I wanted the pressure at which ZrO2 (fluorite) has a band gap of 3.479 eV, to within 0.007 eV. To find it, I ran PBEsol in ABINIT. Runs are possible at 0, 4, 8, 12 and 16 GPa and at no other settings.

Starting at 0 GPa, I get 3.338 eV. Since the starting setting was already an extreme one and the result was too low, I could only move in one direction. The next run, with 8 GPa, gives 3.415 eV.

A straight line through the last two runs reaches the target at about 14.6 GPa. The nearest setting available is 16 GPa, which gives 3.482 eV. That is close enough to 3.479 eV, so I ended the search here.